# Screening of crystals that contain copper for a chosen minimum optical phonon frequency

Among 10 crystals that contain copper, one with a minimum optical phonon frequency of 47.0 cm⁻¹ is sought. The tolerance is 1.0 cm⁻¹. Calculations use SG4 in VASP 6.6.1 and cover one candidate per run.

Earlier calculations give the volume per atom for every candidate. The table lists them.

| candidate | volume per atom (Å³) |
|---|---|
| Ga3CuP2S2 (P-4m2) | 19.102 |
| AlCuTe2 (Pmn2_1) | 26.861 |
| ScCuSe2 (I-42d) | 23.537 |
| Ba2Cu2O3 (C2/m) | 20.528 |
| Ga3CuP2Te2 (P-4m2) | 23.114 |
| TlCu2BSe4 (I-4) | 20.539 |
| CuAgAuSn (Pmmm) | 16.849 |
| Ga3CuP2Se2 (P-4m2) | 20.683 |
| CoCuAgSn (Pmmm) | 14.495 |
| CuAgPdSn (Pmmm) | 15.838 |

The choice of candidates relies on earlier results for crystals that contain copper. There, the minimum optical phonon frequency mostly falls as the volume per atom rises. Those with a larger volume per atom mostly have a lower minimum optical phonon frequency. The search starts with CuAgAuSn. The calculated minimum optical phonon frequency is 58.0 cm⁻¹. The last result is too high. A crystal with a larger volume per atom is next. This is Ga3CuP2S2, with a volume per atom of 19.102 Å³. It gives 67.0 cm⁻¹. The result for Ga3CuP2S2 moved away from the target. This goes against the rule of thumb. The volume per atom is not all that counts. Since the value is too high, ScCuSe2 follows. Its volume per atom of 23.537 Å³ is larger. The calculation gives 28.2 cm⁻¹. The last two results define a straight line. It reaches the target near a volume per atom of 21.388 Å³. Ga3CuP2Se2 is the nearest candidate left, at 20.683 Å³. It gives 50.9 cm⁻¹. The value lies above the target. So the next candidate should have a larger volume per atom. Ga3CuP2Te2 is chosen, at 23.114 Å³. Its result is 46.7 cm⁻¹. The condition is fulfilled by this crystal. No further candidates are examined.